We want the pressure at which TiAl3 (I4/mmm) has a product of resistivity and mean free path of 14.28 ×10⁻¹⁶ Ω m², to within 0.05 ×10⁻¹⁶ Ω m². The runs below use PBEsol in the unnamed code. For this question, the choice is limited to 0, 3, 6 and 9 GPa, since those are the only settings at which runs are possible.

A first calculation at 3 GPa returns 14.20 ×10⁻¹⁶ Ω m². The value is below the target. With only one point we cannot tell the direction, so we try 6 GPa, which gives 14.01 ×10⁻¹⁶ Ω m².

That moved away from the target. We switch to the other side and run at 0 GPa, which gives 14.43 ×10⁻¹⁶ Ω m². The target of 14.28 ×10⁻¹⁶ Ω m² is bracketed by 0 GPa and 3 GPa, two neighbouring settings, and no available setting hits it within the tolerance. We report 3 GPa as the closest, at 14.20 ×10⁻¹⁶ Ω m². Drawing a straight line between the two results gives a crossing at about 2.0 GPa.